## Which biaxial strain in the (100) plane brings the in-plane stress of ZnNi2PdSb4 (P2/m) to a set value?

At which biaxial strain in the (100) plane does the in-plane stress of ZnNi2PdSb4 (P2/m) reach -2.7 GPa, within 0.5 GPa? You answer this with PBE calculations in VASP. Only the settings -3, -1.5, +1.5 and +3 % are available for runs.

The first run, at -3 %, gives -4.9 GPa.
The current value is too low. From physics we know that more stretching needs more tensile stress, so +1.5 % is the sensible next choice. It yields 2.4 GPa.
A straight line through the two latest points meets the target at roughly -1.6 %. At -1.5 %, the nearest setting, the result is -2.5 GPa.
This lies within the tolerance, so the search stops.